## Matching a given effective electron mass among crystals that contain antimony

The aim is to find which of 9 crystals that contain antimony has an effective electron mass of 0.532 mₑ, within 0.030 mₑ. The effective electron mass is calculated for one candidate at a time with r2SCAN+rVV10 in VASP. The candidates and their band gaps, taken from earlier calculations, are as follows.

| candidate | band gap (eV) |
|---|---|
| Ge2Sb2S5 (P-3m1) | 0.532 |
| CrSb2F12 (P-1) | 0.531 |
| Bi4Sb2Te8S (C2/m) | 0.408 |
| AlSbP2 (Cm) | 0.566 |
| B3SbN2 (R32) | 0.619 |
| TaFeSb (half-Heusler) | 1.085 |
| Na2NbSbO6 (R-3) | 3.201 |
| Pb4Sb2Te2S5 (R-3m) | 0.431 |
| LiLuRhSb (F-43m) | 0.809 |

For crystals that contain antimony, a larger band gap has in earlier results usually been accompanied by a larger effective electron mass. The next candidate was selected accordingly. The first calculation, for AlSbP2, yields an effective electron mass of 0.229 mₑ. To raise the result, a candidate with a larger band gap is selected: TaFeSb (1.085 eV), giving 0.348 mₑ. This result is too low, so a crystal with a larger band gap is taken next: Na2NbSbO6, with 3.201 eV. It gives 0.540 mₑ. This crystal is therefore the one sought.